We have 11 crystals that contain nitrogen and want one with a net spin moment per atom of 0.161 μB, within 0.030 μB. The net spin moment per atom is calculated for one candidate at a time, with rev-vdW-DF2 using VASP.

We begin with what is already known. Earlier calculations provide the mean nearest-neighbour distance for every candidate, and these values are collected here.

| candidate | mean nearest-neighbour distance (Å) |
|---|---|
| VCrN2Cl2 (P-6m2) | 2.0616 |
| FeBPN (P-6m2) | 1.8198 |
| CoNiN2Cl2 (Amm2) | 1.9385 |
| CoC2S2N2 (C2/m) | 1.4061 |
| CuSiH12N2O6 (P-1) | 1.0887 |
| VNiBr2N2 (P-6m2) | 2.0838 |
| Co2NF (R3m) | 1.8642 |
| MnSnN2 (P3m1) | 1.9297 |
| VFeN2Cl2 (P-6m2) | 2.0448 |
| VFeBr2N2 (P-6m2) | 2.1018 |
| CuSnH12N2O6 (P-1) | 1.1056 |

The choice is guided by earlier results for crystals that contain nitrogen. In these, a larger mean nearest-neighbour distance mostly comes with a larger net spin moment per atom. Our first choice is Co2NF, and its net spin moment per atom turns out to be 0.473 μB. This is too high, so a crystal with a smaller mean nearest-neighbour distance comes next: CoC2S2N2, with 1.4061 Å. It gives 0.143 μB. This crystal therefore meets the target, and the search stops after two runs.